To find the biaxial strain in the (100) plane at which VWGe4 (C2/m) had a volume per atom of 14.135 Å³, within 0.030 Å³, a series of PET-MAD-S 1.6 calculations was run in UPET 0.3.1. Runs could be performed only at -2.4, -1.6, -0.8 and 0 %.

The first value obtained, at −0.8 %, was 14.517 Å³. The value so far was too high. Since stretching a crystal usually gives it more volume, the next run used −2.4 %, which gave 14.152 Å³. The search was complete after two runs, with 14.152 Å³ at −2.4 % meeting the target of 14.135 Å³.